This memo records a search for the biaxial strain in the (001) plane at which Mg2Zn5CdO8 (Cm) has an in-plane stress of −1.54 GPa, within 0.10 GPa, using MACE-MPA-0 in MACE. Calculations can be carried out for -1, -0.5, +0.5 and +1 % only, and at no other setting.

A first calculation at +1 % returns 1.46 GPa. More stretching needs more tensile stress. With the value too high, this points to +0.5 % as the next setting. Result: 0.74 GPa. The last two runs, joined by a straight line, give an estimate of about −1.08 %. The next run is at −1 %, the nearest setting available, and gives −1.50 GPa. This satisfies the tolerance, so no further runs are needed. Total: three runs.